### Solution: the number of layers needed for a given band gap of InSe (C2/m)

At which number of layers does the band gap of InSe (C2/m) reach 2.1 eV, within 0.1 eV? Calculations with HSE06@PBE in GPAW 26.7.0 answer this. The structures used here come from an earlier relaxation with PBE+D3(BJ). Calculations can only be carried out at the following settings: 1, 2, 3 and 4 layers.

Starting at 1 layer, we obtain 2.4 eV. Next comes 3 layers, which gives 1.9 eV. It is chosen because the first run, made at the extreme setting, gave a value that was too high, so only settings on the opposite side are left to try.

Since the target falls between the values found at 1 layer and 3 layers, we try 2 layers, which lies between them, and obtain 2.1 eV. This meets the target of 2.1 eV within the tolerance, and the search ends.